Goal: the pressure at which the lattice parameter c of SiC3 (Pmm2) reaches 5.078 Å, within 0.006 Å. Calculations with PBE+D3(BJ) in the unnamed plane-wave code answer this. Only the settings 0, 2, 4 and 8 GPa are available for runs.

Starting at 0 GPa gives 5.144 Å.
It is known that pressure usually shortens the lattice parameters. With the value too high, the next setting is 2 GPa, and it gives 5.104 Å.
A straight line through the last two runs reaches the target at about 3.3 GPa. The nearest available setting, 4 GPa, gives 5.080 Å.
The target, 5.078 Å, is met within tolerance. Search complete.

All runs described above, in the order made:

| pressure (GPa) | c (Å) |
|---|---|
| 0 | 5.144 |
| 2 | 5.104 |
| 4 | 5.080 |